The question here concerns FeCo (CsCl type): for what share of Co replaced by Mn is its maximum atomic spin moment equal to 2.68 μB, within 0.05 μB? I address it with PBEsol, as implemented in GPAW 26.7.0. Calculations are available only at the following settings: 0, 33.3, 66.7 and 100 %.

A first calculation at 100 % yields 1.69 μB. I began at one end of the range of settings, and the result there was too low. All remaining candidates lie on the opposite side, so the second run uses 66.7 %. It gives 2.10 μB. The straight line through the previous two results meets the target near 20 %. I chose 33.3 % as the closest setting and obtained 2.57 μB. I continued in the same direction, to 0 %, since the previous step had not gone far enough. The result there is 2.70 μB. The result falls within the tolerance, and four runs were enough to reach it. Interpolation between the calculated points places exactly 2.68 μB at approximately 5.1 %.